### Tuning the mean nearest-neighbour distance of Al3Ga2In3P8 (Cm) by biaxial strain in the (001) plane

We determine the biaxial strain in the (001) plane for which the mean nearest-neighbour distance of Al3Ga2In3P8 (Cm) comes to 2.4088 Å, within 0.0020 Å, by a sequence of calculations with r2SCAN in VASP 6.6.1. At settings other than -1.5, -0.75, 0, +0.75 and +1.5 %, no runs could be done.

The search begins at -1.5 %, where the result is 2.3767 Å. It is known that stretching a crystal usually moves its atoms apart. With the current value too low, the search therefore moves to -0.75 %, where the result is 2.3848 Å.

By a linear estimate based on the last two runs, the target lies at about +1.47 %. The next run is therefore at +1.5 %, with the result 2.4077 Å. With this value the tolerance is met, and the search is complete.